The question in this part is which of 11 crystals of four elements has a bulk modulus of 116 GPa, within 3 GPa, where the bulk modulus is calculated for one candidate at a time with PET-MAD-S 1.6 in UPET 0.3.1. The following table summarises the mean nearest-neighbour distance of each candidate as known from earlier calculations.

```
candidate            mean nearest-neighbour distance (Å)
Al6Sb3As2P (Cm)                                    2.495
Si5Ge3SnC3 (Pm)                                    2.062
Zn3Cd3Se2S4 (P3m1)                                 2.429
TlBiTeSe (R3m)                                     3.094
Li3TlTeSe2 (P4/mmm)                                2.816
AlGaHgSe4 (I-4)                                    2.448
Ga3In3AsP5 (P3m1)                                  2.436
K2ZnCdBi2 (P-6m2)                                  3.123
TiNbCN (Cm)                                        2.149
LuZnAgP2 (P3m1)                                    2.550
YScIn2N4 (P3m1)                                    2.150
```

The choice of candidates was guided by earlier results for crystals of four elements, which show that those with a larger mean nearest-neighbour distance mostly have a lower bulk modulus. Starting with Al6Sb3As2P, the bulk modulus comes out as 60 GPa. This is too low, so the next candidate should have a smaller mean nearest-neighbour distance: YScIn2N4, with a mean nearest-neighbour distance of 2.150 Å, which gives 115 GPa. As this falls within the allowed deviation from 116 GPa, this crystal is the one that was sought, and the search stopped here.